We seek the pressure at which the density of ZrTiPb2O6 (P4/mmm) reaches 8.549 g/cm³ within 0.020 g/cm³, using calculations with PBEsol in the unnamed plane-wave code. Calculations are available only at 0, 2.5, 5 and 7.5 GPa.

At 0 GPa, the first run yields 8.232 g/cm³. Because pressure raises the density, a value that is too low calls for 2.5 GPa. This gives 8.344 g/cm³. A straight line through the last two runs reaches the target at about 7.1 GPa. The nearest available setting, 7.5 GPa, gives 8.555 g/cm³. The target of 8.549 g/cm³ is thus met within tolerance, after three runs.